At which biaxial strain in the (10-10) plane does the maximum zone-centre phonon frequency without LO shift of Si3Ge (P3m1) come to 490.33 cm⁻¹, within 1.00 cm⁻¹? The search answers this with PBE calculations in GPAW 26.7.0. Calculations are available only at -2, -1, 0, +1 and +2 %.

At 0 %, the first run gives 481.31 cm⁻¹.

This is below the target. A second point is needed to see the trend. At +1 % the value is 476.17 cm⁻¹.

The last two runs define a straight line. It meets the target at about -1.8 %. The next run is at -2 %, the nearest available setting, and gives 494.97 cm⁻¹.

A straight line through the last two runs reaches the target at about -1.3 %. The nearest available setting is -1 %. It gives 490.16 cm⁻¹.

This value is close enough to the target. The search is complete.